I looked for the biaxial strain in the plane normal to [111] at which the volume per atom of LiCl (rock salt) reaches 16.38 Å³, within 0.02 Å³, by calculating it with PBEsol in the unnamed plane-wave code. Only -2.5, -1.25, -0.42, 0, +0.42, +0.83, +1.25 and +2.08 % can be used as settings.

Starting at -2.5 %, I obtain 15.64 Å³.

The value so far is too low. Since stretching a crystal usually gives it more volume, I moved to 0 %, which gave 16.23 Å³.

Since the last step did not go far enough, I moved on to +0.42 % and obtained 16.34 Å³.

That moved the result toward the target without reaching it, so the next run was further along, at +0.83 %. It yields 16.43 Å³.

Since the target of 16.38 Å³ lies between the results of the adjacent settings +0.42 % and +0.83 %, and neither is within the tolerance, the search stops here without a match. I take +0.42 % as the closest setting (16.34 Å³). A linear estimate puts the target at about +0.60 %.